The question is which biaxial strain in the (0001) plane brings the band gap of LiNbS3 (R3c) to 2.30 eV, within 0.01 eV. Runs with PBE0@PBE in GPAW are used to find it. The structures were not relaxed at the level used here. They were relaxed beforehand with r2SCAN. The search is restricted to -4.5, -3, -1.5 and 0 %, since runs are possible at these settings alone.

At 0 %, the result is 2.43 eV. The first run was made at an extreme setting. Its result was too high. This left only the settings on one side as candidates. The next choice was -3 %, which gave 2.29 eV. This result lies within the tolerance, so the search ends here.